We look for the biaxial strain in the (001) plane at which the in-plane stress of Ga4SbAs2P3 (Cm) reaches -0.8 GPa within 0.2 GPa, and answer this with PBEsol calculations in VASP. Calculations are possible at -2, -1, +1 and +2 % and at no intermediate or further settings.

Our first run uses -2 % and returns -1.8 GPa. So far the result is too low, and more stretching needs more tensile stress. The search therefore continues with +1 % and obtains 0.8 GPa. A straight line through the two latest results crosses the target near -0.8 %. We therefore calculate at -1 %, the nearest setting, and get -0.9 GPa. With this value inside the tolerance, no further run is needed.